# The mean nearest-neighbour distance of AlCuO2 (P6_3/mmc) as a function of pressure

For AlCuO2 (P6_3/mmc), we need the pressure at which its mean nearest-neighbour distance comes to 1.8407 Å within 0.0010 Å. We find it with LDA runs in SIESTA 5.4.2. Runs can only be done at 0, 4, 8 and 12 GPa.

Starting at 0 GPa, the calculation yields 1.8501 Å. The value so far is too high. Since pressure usually brings the atoms closer together, the next run uses 8 GPa, which gives 1.8310 Å.

Drawing a straight line through the last two points puts the target near 3.9 GPa. We run the closest available setting, 4 GPa, and get 1.8402 Å. That is close enough to the target of 1.8407 Å, and the search stops here.

For reference, all runs appear in the following table in order of execution.

| pressure (GPa) | mean nearest-neighbour distance (Å) |
|---|---|
| 0 | 1.8501 |
| 8 | 1.8310 |
| 4 | 1.8402 |